Tuning the formation energy of Rb4MoS4 (P-43m) by share of S replaced by Se

At which share of S replaced by Se does the formation energy of Rb4MoS4 (P-43m) reach -0.873 eV/atom, within 0.003 eV/atom? I answer this question with calculations using PET-OMat-S in UPET. The available data are limited to the settings 0, 25, 50, 75 and 100 %.

At 0 %, the starting point, the result is -0.880 eV/atom. I began at one end of the range of settings, and the result there was too low. All remaining candidates lie on the opposite side, so the second run uses 50 %. It gives -0.852 eV/atom.

The results at 0 % and 50 % fall on either side of the target. A run at 25 %, between them, gives -0.865 eV/atom. Between 0 % and 25 %, which are adjacent among the available settings, the result passes through -0.873 eV/atom, but neither setting gives a value within the tolerance. I therefore report 0 % as the closest, with -0.880 eV/atom. Linear interpolation places the target at about 12 %.